Goal: a mean nearest-neighbour distance of 3.241 Å for Rb2S (antifluorite), within 0.010 Å, by varying the pressure. All runs use PET-MAD-S 1.6+D3(BJ) in UPET 0.3.1. The available settings are 0, 2, 4 and 6 GPa. Runs at other settings are not possible.

The search starts at 0 GPa with a result of 3.332 Å. It is known that pressure usually brings the atoms closer together. As the value so far is too high, 2 GPa is chosen next and yields 3.237 Å. The run at 2 GPa gives 3.237 Å, which meets the target of 3.241 Å. The search took two runs. By interpolation, the setting for exactly 3.241 Å is about 1.92 GPa.